Using PBEsol in VASP 6.6.1, I look for the biaxial strain in the (111) plane at which the birefringence of BP (zinc blende) equals 0.08, within 0.01. You can choose among -4.5, -3, -1.5 and 0 %, since these are the settings at which runs can be done.

Starting at −3 %, I obtain 0.06.

Too low, but from one point I do not know which way to move. A second run at −1.5 % gives 0.03.

I fit a straight line to the last two runs and read off about −4.0 %. The run at −4.5 %, the nearest available setting, gives 0.08.

This is within the tolerance of the target, so I stop here after three runs.